## Which share of Ga replaced by Sc gives ZnGa2O4 (spinel) the wanted mean nearest-neighbour distance

I search for the share of Ga replaced by Sc at which the mean nearest-neighbour distance of ZnGa2O4 (spinel) comes to 2.0676 Å, accepting a deviation of 0.0030 Å. Each run is a PBE calculation in Quantum ESPRESSO 7.5. I can only carry out calculations at 0, 25, 50, 75 and 100 % and at no other setting.

My first calculation is at 75 %, and the result is 2.0436 Å. Since the result is too low and a single run shows no direction, I add a run at 25 %. It yields 2.0156 Å. Since the last step went the wrong way, I reverse and calculate at 100 %. The result is 2.0685 Å. This satisfies the tolerance, so no further run is needed. If I interpolate between the runs, the value 2.0676 Å falls at about 99.1 %.